Which pressure brings the lattice parameter a of MgMoN2 (P6_3/mmc) to 2.8863 Å within 0.0020 Å? Runs with PBEsol in VASP answer this. The search is limited to 0, 4, 8, 12 and 16 GPa. Runs at other settings are not possible.

A first calculation at 0 GPa returns 2.8990 Å. The current value is too high, and pressure usually shortens the lattice parameters. We therefore try 8 GPa and get 2.8734 Å. A linear estimate from the last two runs points to about 4.0 GPa. We run the nearest setting, 4 GPa, and get 2.8858 Å. The value is close enough. The search ends after three runs.